The task is to find, among 15 crystals that contain gallium, one with a minimum direct gap of 3.94 eV to within 0.10 eV. I run SCAN in VASP for one candidate after another. The geometries come from a prior relaxation carried out with r2SCAN.

For every candidate, the mean atomic mass is known in advance and given below.

```
candidate,structure,mean atomic mass (u)
AlGa2As2P,Cm,57.9
GaInO3,R-3c,46.5
AlGa2InO6,Cm,37.7
AlGa2As2N,I-4m2,55.0
GaAl3N4,Cm,25.8
Sc2AlGaO6,P-6m2,28.3
Sc3Al3Ga2N8,Cm,29.2
GaAlN2,C2/m,31.2
AlGaCu2Te2Se2,C2,79.6
GaAlAs2,Pmn2_1,61.6
Ga4As3P,Pmm2,66.8
Sc2AlGaN4,I-4,30.3
Ga2O3,C2/m,37.5
Zn3GaInO6,R3m,43.3
GaIn4AsP4,R3m,72.8
```

The choice follows what earlier results show for crystals that contain gallium, namely that the minimum direct gap tends to fall as the mean atomic mass rises.

1. For Ga4As3P, the first candidate, the minimum direct gap comes out as 1.00 eV.
2. Since this falls short, the next candidate should have a lower mean atomic mass. I choose GaAl3N4, at 25.8 u, and get 4.07 eV.
3. A straight line through the last two results puts the target at a mean atomic mass of about 27.5 u. Of the candidates left, Sc2AlGaO6 comes nearest, with 28.3 u, and it gives 3.97 eV.

That matches the target of 3.94 eV within the tolerance, and I stop after three runs.